This section looks for the pressure that brings the mean nearest-neighbour distance of Al2B2SbN3 (Amm2) to 1.6422 Å within 0.0009 Å. Each run is a PET-OMAD-S calculation in UPET. Calculations are limited to this set: 0, 2, 4, 6 and 8 GPa.

The first run, at 0 GPa, gives 1.6571 Å. We know that pressure usually brings the atoms closer together. With the current value too high, that points towards 4 GPa, and the run there gives 1.6455 Å. A straight line through the last two runs reaches the target at about 5.1 GPa. The nearest setting available is 6 GPa, which gives 1.6419 Å. This is within the tolerance of the target, so the search stops here.